The aim here is to find which of 15 crystals of two elements has a minimum direct gap of 4.21 eV within 0.10 eV, calculating the minimum direct gap with revPBE+D3(BJ) in Quantum ESPRESSO for one candidate at a time. The crystal structures used here had been relaxed beforehand with PBE.

The following table gives the known mean atomic mass of each candidate.

| candidate | mean atomic mass (u) |
|---|---|
| Si3N4 (I-43d) | 20 |
| ZnSe (wurtzite) | 72 |
| SnO2 (C2/c) | 50 |
| CdS (wurtzite) | 72 |
| SiC (R3m) | 20 |
| HgSb4 (P2_1/c) | 138 |
| CdS (zinc blende) | 72 |
| Cs2Se (Pnma) | 115 |
| MgTe2 (Pa-3) | 93 |
| SiO2 (I-42d) | 20 |
| Lu2O3 (R-3c) | 80 |
| Cs2Se (P6_3/mmc) | 115 |
| CdF2 (fluorite) | 50 |
| SiC (P6_3mc) | 20 |
| Cs2Se (P2_1/c) | 115 |

Among crystals of two elements, a higher mean atomic mass has mostly gone along with a smaller minimum direct gap in earlier results, which served as a guide in this search.

The first candidate is HgSb4, whose minimum direct gap comes out as 0.69 eV.

Being too low, the result leads to SnO2, a candidate with a lower mean atomic mass of 50 u. Its calculation gives 1.10 eV.

The value is too low, which points to a crystal with a lower mean atomic mass, and Si3N4, whose mean atomic mass is 20 u, yields 4.25 eV.

This is the crystal the search was looking for, so no further candidates were examined.